We looked for the share of C replaced by Cl that brings the lattice parameter a of NbC (rock salt) to 4.4804 Å, with a tolerance of 0.0080 Å, using r2SCAN in VASP. The runs were limited to 0, 6.25, 12.5 and 25 %, so no other settings were available to us.

The first run, at 6.25 %, gives 4.5332 Å. Since this is too high and we do not yet know which way the value changes, we also ran 0 %, which gives 4.4811 Å. That lies within the tolerance of the target, so no more runs are needed.